The question here is at which pressure the band gap of MgZrF6 (Fm-3m) reaches 7.140 eV, within 0.030 eV. We answer it with PBE calculations in VASP. The available settings are 0, 5, 10 and 20 GPa, and no others can be run.

The first result, at 0 GPa, is 6.776 eV. With the first run at one end of the range and its value too low, the remaining choices all lie on one side. Running 5 GPa gives 6.973 eV. A linear estimate from the last two runs gives about 9.2 GPa. The nearest setting we can use is 10 GPa, and it gives 7.144 eV. This falls inside the tolerance, so the search is finished.